Selection of a crystal by volume per atom among crystals that contain indium

To identify a crystal with a volume per atom of 25.691 Å³ (tolerance 0.700 Å³) among 11 crystals that contain indium, candidates were calculated sequentially with MACE-MPA-0+D3(BJ) in MACE. Candidates and their known mean atomic masses:

```json
[
  {"candidate": "AlIn3As2P2", "structure": "Pmm2", "mean atomic mass (u)": 73},
  {"candidate": "Al2GaIn3N6", "structure": "P3m1", "mean atomic mass (u)": 46},
  {"candidate": "InP", "structure": "wurtzite", "mean atomic mass (u)": 73},
  {"candidate": "AlGa2InO6", "structure": "R3", "mean atomic mass (u)": 38},
  {"candidate": "AlGa3In2Sb2As4", "structure": "Cm", "mean atomic mass (u)": 84},
  {"candidate": "GaInSb2", "structure": "R3m", "mean atomic mass (u)": 107},
  {"candidate": "InAgS2", "structure": "I-42d", "mean atomic mass (u)": 72},
  {"candidate": "Al2InP2N", "structure": "P3m1", "mean atomic mass (u)": 41},
  {"candidate": "Cs2InCuI6", "structure": "Fm-3m", "mean atomic mass (u)": 121},
  {"candidate": "AlIn3P4", "structure": "P3m1", "mean atomic mass (u)": 62},
  {"candidate": "In2O3", "structure": "C2/m", "mean atomic mass (u)": 56}
]
```

In earlier results for crystals that contain indium, mean atomic mass and volume per atom mostly increase together. Candidates are chosen accordingly. First run: In2O3, with a volume per atom of 13.472 Å³. The result falls short of the target. The next candidate has a higher mean atomic mass: AlGa3In2Sb2As4 (84 u), which gives 26.579 Å³. Too high. Moving to a lower mean atomic mass, the next run is AlIn3As2P2 (mean atomic mass 73 u), with a result of 25.635 Å³. This meets the target of 25.691 Å³, so the search ends with this crystal after three runs.